Using HSE06 in the unnamed plane-wave code, we look for the strain along [010] under uniaxial stress at which the volume per atom of SrCuO2 (Cmcm) equals 14.01 Å³ to within 0.01 Å³. Keep in mind that calculations are available only at -2, -1, 0, +1 and +2 %, so the answer has to be one of these settings.

The first run, at 0 %, gives 13.94 Å³. So far the result is too low. Recall that stretching a crystal usually gives it more volume. Following that, we try +2 % next and obtain 14.08 Å³.

The linear estimate through the last two runs is about +1.0 %. At +1 %, the nearest setting available, the result is 14.01 Å³. This meets the target of 14.01 Å³ within the tolerance, so no further runs are needed.